Task: find the pressure at which the band gap of PaBa2YO6 (Fm-3m) reaches 3.972 eV, within 0.004 eV. Calculations use r2SCAN in the unnamed code. We can run at 0, 2.5, 5 and 10 GPa and at no other setting.

The first run is at 0 GPa. It gives 3.923 eV. Run one was made at an extreme setting and came out too low. That leaves settings on one side only. 2.5 GPa is next, with a result of 3.950 eV. A linear estimate puts the target near 4.5 GPa. The run at 5 GPa, the nearest available, gives 3.972 eV. This is within the tolerance. The search ends after three runs.